We look among 12 crystals of four elements for a minimum direct gap of 1.58 eV within 0.06 eV, calculating one candidate after another with PW91 in PySCF. The geometries come from an earlier relaxation with PBE.

The table gives the known mean atomic mass for every candidate.

| candidate | structure | mean atomic mass (u) |
|---|---|---|
| Ca2TiSnO6 | P4/mmm | 34 |
| Cs2Sn2Br3Cl3 | P-4m2 | 85 |
| Cs2Sn2Br3Cl3 | Pmmm | 85 |
| Pb6Te3Se2S | C2/m | 151 |
| Cs2Sn2Br3Cl3 | P4mm | 85 |
| Cs2PtI3Cl3 | R3m | 105 |
| Ti2SnPbO6 | P4/mmm | 52 |
| K2Hg3Ge2S8 | C2 | 72 |
| BaAg2SnSe4 | I222 | 98 |
| YScInN3 | P3m1 | 48 |
| TiSnPb2O6 | P4/mmm | 68 |
| SiGePb2C4 | P3m1 | 70 |

For crystals of four elements, earlier results link a higher mean atomic mass mostly to a smaller minimum direct gap. The next candidate is picked accordingly. For Ca2TiSnO6, tried first, the minimum direct gap comes out at 2.42 eV. The result is too high. SiGePb2C4, with the higher mean atomic mass of 70 u, follows and gives 0.74 eV. By a straight line through the last two results, the target lies at a mean atomic mass of about 52 u, so Ti2SnPbO6 (52 u) is next: 1.32 eV. The last two results, joined by a straight line, point to a mean atomic mass near 44 u. YScInN3, at 48 u, comes nearest and gives 2.05 eV. The search closes without a find. Between 48 u and 52 u, where the results and the guiding rule put the mean atomic mass of the wanted crystal, there is no untried candidate. Of all results, the one for Ti2SnPbO6 came closest, at 1.32 eV.